Let me now determine at which biaxial strain in the (001) plane the minimum direct gap of KAu3S2 (C2/m) equals 1.29 eV to within 0.01 eV. I calculate it with PBE, running GPAW. For this question I work with the settings -2.25, -1.5, -0.75 and 0 % only, because those are the ones at which a run can be done.

Starting at 0 %, I find 1.32 eV. My first run used a setting at one end of the range, and the value came out too high. That leaves settings on one side only, so I try -0.75 % next, which gives 1.27 eV. Between -0.75 % and 0 % there is no further setting to try, and the target 1.29 eV lies between their results. Neither result is within the tolerance. I take -0.75 % as the closest, giving 1.27 eV, and estimate by a straight line that -0.45 % would hit the target.